## Selecting from films that contain selenium by ionisation energy

Among 14 films that contain selenium, we look for an ionisation energy of 4.92 eV, allowing a tolerance of 0.04 eV. The ionisation energy is computed with LDA in PySCF 2.15.1, one candidate at a time. Relaxation of the crystal structures had been carried out earlier, with r2SCAN.

For each candidate, the band gap from earlier calculations is given in the table below.

```
candidate	crystal structure	film	band gap (eV)
Cd3SeS2(110)	Cmc2_1	6.3 Å	1.842
SnPb2Se3(100)	I4/mmm	4.3 Å	1.237
Ge2TeSe(010)	Cm	6.1 Å	0.821
CdSe(110)	zinc blende	6.6 Å	1.392
Ag3PSe4(100)	Pmn2_1	7.8 Å	1.231
PdTeSe(11-20)	P3m1	3.9 Å	0.545
Pb5SeS4(100)	C2/m	18.5 Å	0.536
Pb3Se2S(001)	Immm	12.8 Å	0.831
Cd2SeS(100)	P4/nmm	8.0 Å	0.625
Pb7SeS6(110)	C2/m	8.3 Å	1.072
Pb2SeS(100)	P4/nmm	6.4 Å	0.656
Cd2TeSe(11-20)	P3m1	8.9 Å	1.411
PtSnSe(001)	P2_13	9.5 Å	0.487
HgSe(110)	zinc blende	13.0 Å	0.287
```

Earlier results for films that contain selenium show that those with a larger band gap mostly have a higher ionisation energy. This tendency guides the choice among the candidates.

1. We start with SnPb2Se3(100), which gives 5.02 eV.
2. The result lies above the target. Moving to a smaller band gap, we calculate Pb7SeS6(110) (band gap 1.072 eV) and find 5.01 eV.
3. Because this is too high, the search moves to Pb3Se2S(001), a crystal with a smaller band gap of 0.831 eV. Its result is 4.92 eV.

With this result, the crystal sought has been found, after three runs in total.